## Band gap among crystals that contain tin

In this part we want to find which of 8 crystals that contain tin has a band gap of 1.5 eV, within 0.1 eV. The band gap is calculated for one candidate at a time with G0W0@LDA in ABINIT. All crystal structures come from an earlier relaxation with PBEsol. The table below lists the mean atomic mass of each candidate, which we already know.

```
candidate                  mean atomic mass (u)
SrSnO3 (cubic perovskite)                    51
CsSnBrCl2 (P4/mmm)                           80
ZrNiSn (half-Heusler)                        90
ZrSnO4 (Cmmm)                                46
HfSnO4 (P-4m2)                               60
SnPbO3 (cubic perovskite)                    75
CaSnO3 (cubic perovskite)                    41
SnSiO4 (Cmmm)                                35
```

To pick candidates, we used a trend from earlier results for crystals that contain tin. There, a higher mean atomic mass mostly comes with a smaller band gap.

We started with ZrNiSn, which gives 0.9 eV. The value is below the target, so we picked CsSnBrCl2, which has a lower mean atomic mass (80 u). Its result is 1.2 eV. The linear estimate from the last two results is a mean atomic mass of about 70 u. We chose SnPbO3, the nearest of those left at 75 u, and got 3.0 eV. We made three runs in total and did not find the crystal we were after. From what we have seen so far, and following the rule that guided the search, its mean atomic mass should be somewhere between 75 u and 80 u. Unfortunately, no candidate we have not tried yet lies between those two values. The best we managed was 1.2 eV, for CsSnBrCl2.